The aim is to find which of 10 crystals of space group I-4m2 that contain sulfur has a Debye temperature of 178.2 K, within 8.0 K. The Debye temperature is calculated with PBEsol in VASP, one candidate at a time.

The table lists the mean nearest-neighbour distance of the candidates, taken from earlier calculations.

```
candidate   mean nearest-neighbour distance (Å)
In2CuSbS2                                  2.48
Mg3Hg2S5                                   2.48
Cd3Te2S                                    2.68
Zn4CdSe3S2                                 2.40
MgCd2Te2S                                  2.67
Ga2CuPS2                                   2.30
Be5SeS4                                    2.11
Zn3Te2S                                    2.50
Be2Cd3TeS4                                 2.34
Hg3Te2S                                    2.70
```

The choice is guided by earlier results for crystals of space group I-4m2 that contain sulfur: where the mean nearest-neighbour distance is larger, the Debye temperature is mostly lower.

1. First, Be2Cd3TeS4 is calculated: 239.0 K.
2. To lower the result, Zn4CdSe3S2 is chosen for its larger mean nearest-neighbour distance of 2.40 Å. It gives 272.8 K.
3. The result for Zn4CdSe3S2 runs against the rule of thumb and away from the target, showing that more than the mean nearest-neighbour distance counts. The search goes on. Since the value exceeds the target, Zn3Te2S follows, with a larger mean nearest-neighbour distance (2.50 Å) and a result of 252.2 K.
4. Since the value exceeds the target, MgCd2Te2S follows, with a larger mean nearest-neighbour distance (2.67 Å) and a result of 178.9 K.

This crystal satisfies the target within tolerance and is the one sought.